Finding the biaxial strain in the (110) plane that gives MgGa2GeN4 (I-4) the band gap we want

Our goal here is a band gap of 3.476 eV for MgGa2GeN4 (I-4), within 0.010 eV. We vary the biaxial strain in the (110) plane and calculate each setting with GLLB-SC in GPAW 26.7.0. We take the crystal structures as relaxed beforehand with PBEsol, and compute everything here on top of them. The runs are limited to -1.5, 0, +1.5 and +3 %, and nothing in between.

We begin with 0 %, which gives 3.454 eV. We're below the target, but with a single run we can't tell which direction helps. So we run at +3 % and get 2.726 eV. That step goes the wrong way, so we cross over to -1.5 %, on the other side, and get 3.515 eV. No setting does the job. The neighbours -1.5 % and 0 % bracket 3.476 eV, but both miss the tolerance. Of the two, 0 % gets nearest, with 3.454 eV. Interpolating linearly between them, we would hit 3.476 eV at about -0.5 %.

Below, the runs appear in the order we made them, each one as described above.

```
strain (%)	band gap (eV)
0	3.454
3	2.726
-1.5	3.515
```